## Finding the strain along [001] under uniaxial stress at which Ti2V2Si3Ge (Pmm2) has the wanted density

We want to find the strain along [001] under uniaxial stress at which the density of Ti2V2Si3Ge (Pmm2) comes to 5.187 g/cm³, to within 0.005 g/cm³, using PET-MAD-S 1.6 calculations in UPET. The setup allows runs at -3, -1.5, 0, +1.5 and +3 % only, and nothing in between.

The first run, at +3 %, gives 5.120 g/cm³. Our current value was too low. Physics helps here: stretching a crystal usually lowers its density. That fixes the side of the next setting, +1.5 %, and the run there gave 5.143 g/cm³.

The last two runs define a straight line that crosses the target at about -1.4 %. At -1.5 %, the closest setting we can use, the result is 5.190 g/cm³. That result falls inside the tolerance, and the search ends after three runs.

For reference, all of these runs are collected in the following table in the order they were carried out.

```
strain (%)  density (g/cm³)
3                     5.120
1.5                   5.143
-1.5                  5.190
```